Out of 12 films with (11-20) faces that contain sulfur, I want one whose ionisation energy comes to 4.95 eV within 0.05 eV. The calculations use LDA in CP2K, and I do them for one candidate at a time. The crystal structures were relaxed beforehand with PBEsol.

Earlier calculations give the band gap for each candidate, as follows.

\begin{tabular}{lrrr}
\hline
candidate & crystal structure & film & band gap (eV) \\
\hline
Zn3Cd2SeS4(11-20) & R3m & 4.0 Å & 2.31 \\
InTlS2(11-20) & R-3m & 5.8 Å & 0.72 \\
PbS(11-20) & NiAs type & 12.2 Å & 0.46 \\
MnCdSeS(11-20) & R3m & 3.8 Å & 0.42 \\
Cd5TeS4(11-20) & R3m & 8.4 Å & 1.36 \\
Zn3Hg2TeS4(11-20) & – & 8 Å, Te at the surface & 1.52 \\
Zn3Hg2S5(11-20) & R3m & 7.8 Å & 1.45 \\
InAgS2(11-20) & P3m1 & 8.2 Å & 0.79 \\
Zn2SeS(11-20) & R3m & 5.8 Å & 2.07 \\
Pb5Se2S3(11-20) & R-3m & 8.5 Å & 1.03 \\
GaInS3(11-20) & R3c & 12.7 Å & 1.29 \\
Hg5Se2S3(11-20) & R3m & 8.5 Å & 0.77 \\
\hline
\end{tabular}

For films with (11-20) faces that contain sulfur, earlier results link a larger band gap to a higher ionisation energy in most cases. That guided which candidate I took.

For Zn3Cd2SeS4(11-20), the first candidate, I get 6.09 eV. Above the target, so next comes GaInS3(11-20), whose band gap is smaller at 1.29 eV. It gives 6.61 eV. Contrary to the rule, GaInS3(11-20) ends up further from the target. Band gap does not decide everything, and the search goes on. Since the result is above the target, I picked a crystal with a smaller band gap: MnCdSeS(11-20), at 0.42 eV. It gives 4.86 eV. A straight line through the last two results puts the target at a band gap of about 0.46 eV. Of the remaining candidates, PbS(11-20) comes nearest (0.46 eV), and it gives 4.53 eV. With PbS(11-20) the result moved away from the target. So band gap alone does not settle it, and I continue. Since the result is below the target, I picked a crystal with a larger band gap: Hg5Se2S3(11-20), at 0.77 eV. It gives 5.56 eV. A linear estimate from the last two results points to a band gap near 0.59 eV. The closest remaining crystal is InTlS2(11-20), at 0.72 eV, which gives 4.98 eV. This is the crystal I was looking for, so the search ends here.